To find a density of states near the Fermi level of 1.02 states/eV per atom within 0.03 states/eV per atom among 10 crystals of space group Pmm2 that contain niobium, candidates are calculated one at a time with PBE in VASP.

Previously calculated mean nearest-neighbour distances of the candidates are given in the table below.

```
candidate  mean nearest-neighbour distance (Å)
HfNb3Si4                                  2.63
LiZrNbAg                                  2.69
NbWC2                                     2.22
Ta3NbC4                                   2.27
LuTiNbAl                                  2.91
Nb3VCN3                                   2.14
TaNb3Bi4                                  2.89
Ca2NbFeO6                                 2.02
LuZrNbAl                                  3.00
YHf2Nb                                    3.07
```

For crystals of space group Pmm2 that contain niobium, earlier results indicate that the density of states near the Fermi level is mostly higher where the mean nearest-neighbour distance is larger. This guides the choice. The search begins with LiZrNbAg, with a density of states near the Fermi level of 0.95 states/eV per atom. A larger mean nearest-neighbour distance should raise the result, so TaNb3Bi4 (2.89 Å) is calculated next, giving 0.31 states/eV per atom. The result for TaNb3Bi4 runs against the rule of thumb and lies further from the target, so more than the mean nearest-neighbour distance matters. We continue. Since the result is too low, we turn to a larger mean nearest-neighbour distance and take YHf2Nb (3.07 Å). It gives 1.02 states/eV per atom. This crystal matches the target of 1.02 states/eV per atom within tolerance and is the one sought, found after three runs.